Selection of a crystal by transverse speed of sound from crystals of three elements

Which of 11 crystals of three elements has a transverse speed of sound of 3.148 km/s, within 0.100 km/s? We calculated the transverse speed of sound with revPBE in SIESTA, one candidate at a time.

The following table gives the volume per atom of the candidates, taken from earlier calculations.

\begin{tabular}{lr}
\hline
candidate & volume per atom (Å³) \\
\hline
RuMoN2 (P-3m1) & 10.142 \\
CaSiO3 (cubic perovskite) & 9.629 \\
Al3P2N (P3m1) & 17.495 \\
Al3SbAs2 (Imm2) & 26.322 \\
TiNbC2 (P4/mmm) & 10.916 \\
ScInO3 (cubic perovskite) & 13.665 \\
NbSF2 (P4/mmm) & 20.095 \\
YIn2N3 (P-3m1) & 13.964 \\
Co2NiS4 (C2/m) & 14.668 \\
TiTaC2 (P4/mmm) & 10.866 \\
TiMoN2 (P-3m1) & 10.039 \\
\hline
\end{tabular}

Earlier results establish a tendency within crystals of three elements: those with a larger volume per atom mostly have a lower transverse speed of sound. The candidates were chosen with this in mind.

We began with TiMoN2, for which the transverse speed of sound is 5.395 km/s. With the value above the target, the search moved to Al3P2N, a crystal with a larger volume per atom (17.495 Å³), which gives 4.446 km/s. To lower the result, we selected a crystal with a larger volume per atom: Al3SbAs2, at 26.322 Å³. Its calculation yields 3.113 km/s. As this value matches the target within the tolerance, the search ends with this crystal, after three runs in total.